The aim is to find the biaxial strain in the (001) plane for which Nb4AsP3 (C2) has a density of 6.859 g/cm³, to within 0.020 g/cm³. Calculations with PET-OMat-S, carried out in UPET 0.3.1, serve this purpose. Calculations can be performed only at the following settings: -3, -2, -1 and 0 %.

The search begins at −3 %, where the result is 7.071 g/cm³.

The result so far is too high. The relation that stretching a crystal usually lowers its density determines the side on which the search continues, and the calculation at −1 % yields 6.852 g/cm³.

The target is thereby reached within the tolerance, and the search closes after two runs.